# Finding a crystal with a chosen effective hole mass among crystals of space group P3m1 that contain sulfur

This section describes a search over 10 crystals of space group P3m1 that contain sulfur. The target is an effective hole mass of 0.368 mₑ, with a tolerance of 0.010 mₑ, and each effective hole mass is computed with r2SCAN in VASP, one candidate at a time.

From earlier calculations, the minimum direct gap of each candidate is already known. The values are listed below.

```
candidate,minimum direct gap (eV)
Mg6TeSe3S2,1.976
MgCd2S3,2.054
Zn6TeSe3S2,0.821
MgCd2HgS4,1.175
Zn3Cd3SeS5,1.682
Zn5CdS6,2.133
Mg2Zn3HgS6,1.478
Cd3HgS4,0.938
Zn5HgSe2S4,1.236
MgZnCdS3,2.264
```

In crystals of space group P3m1 that contain sulfur, as earlier results show, the effective hole mass is mostly larger when the minimum direct gap is larger. This served as our guide in the search.

1. The search begins with Zn5CdS6. Its effective hole mass is 0.623 mₑ.
2. The result is above the target. We therefore pick Zn6TeSe3S2, whose minimum direct gap is smaller at 0.821 eV, and obtain 0.329 mₑ.
3. The next candidate is chosen with a straight line through the last two results, which meets the target at a minimum direct gap of about 0.995 eV. This is closest to Cd3HgS4 (0.938 eV), which gives 0.303 mₑ.
4. Against expectation, Cd3HgS4 took us further from the target. The minimum direct gap is clearly not the only factor, so we keep searching. Since the value is too low, the next choice is Zn5HgSe2S4, with a larger minimum direct gap of 1.236 eV. Its result is 0.460 mₑ.
5. A straight-line estimate through the latest two results gives a minimum direct gap of about 1.061 eV. Of the candidates not yet calculated, MgCd2HgS4 lies nearest, at 1.175 eV, and yields 0.371 mₑ.

This crystal is the one the search was after. Finding it took five runs in total.